The question is which of 9 crystals of space group Imm2 has a minimum optical phonon frequency of 28.86 cm⁻¹, within 3.00 cm⁻¹. The minimum optical phonon frequency is calculated for one candidate at a time with PET-OMat-S in UPET. Each candidate's bulk modulus, known from earlier calculations, appears in the following table.

```
candidate  bulk modulus (GPa)
HfTaNbC3                  276
Mn2HgTe3                   35
Si2GeSnC2                  92
Al3P2N                    101
Al7As6P                    69
Al2Se2S                    24
CoPtRuSi6                 149
NiPdRuSi6                 145
Al2GaP3                    79
```

Guiding the choice is a trend seen in earlier results for crystals of space group Imm2, where a higher bulk modulus mostly goes with a higher minimum optical phonon frequency.

The first candidate is NiPdRuSi6, with a minimum optical phonon frequency of 79.43 cm⁻¹.

Too high. Next comes Mn2HgTe3, whose bulk modulus is lower, at 35 GPa, and its result is 28.75 cm⁻¹.

Here the search stops, since this crystal meets the target within the tolerance.